Locating the pressure at which Al3Cu2Ir (Fmm2) reaches a set mean nearest-neighbour distance

We search for the pressure that brings the mean nearest-neighbour distance of Al3Cu2Ir (Fmm2) to 2.424 Å, allowing 0.001 Å, using revPBE in SIESTA. The setting can take the values 0, 1.5, 3 and 6 GPa, and runs at intermediate settings are not possible.

The first run, at 0 GPa, gives 2.451 Å. So far the result is too high. It is known that pressure usually brings the atoms closer together. This points to 1.5 GPa as the next setting, which yields 2.444 Å.

Drawing a straight line through the last two points gives about 5.8 GPa. The nearest setting we can use, 6 GPa, yields 2.424 Å. With this, the target is met and the search is complete.